**Choosing the pressure that gives Ga3As2P (P3m1) its target lattice parameter c**

Find the pressure that brings the lattice parameter c of Ga3As2P (P3m1) to 19.5763 Å within 0.0200 Å. Calculations use PBE in VASP 6.6.1. We may carry out runs at 0, 2, 4 and 6 GPa and at no intermediate or additional settings.

A first calculation at 0 GPa yields 19.7548 Å. At present the value is too high. It is known that pressure usually shortens the lattice parameters, so the search moves to 4 GPa. This gives 19.4175 Å. Linearly, the target would lie at about 2.1 GPa. The closest setting available is 2 GPa. It gives 19.5742 Å. That is close enough to the target, so we stop here.